## AlGa2InS6 (R3): density controlled by biaxial strain in the (0001) plane

For AlGa2InS6 (R3), the biaxial strain in the (0001) plane is sought at which the density comes to 3.983 g/cm³ (within 0.009 g/cm³). The runs use PET-OMat-S in UPET. Only the settings -1.2, 0, +1.2 and +2.4 % are available for runs.

The first run, at 0 %, gives 4.040 g/cm³. +2.4 % is chosen next, because the value is too high and stretching a crystal usually lowers its density. It gives 3.919 g/cm³. A straight line through the last two runs reaches the target at about +1.1 %. The nearest available setting is +1.2 %, which gives 3.979 g/cm³. This lies within the tolerance of the target, so no further run is needed. Total: three runs.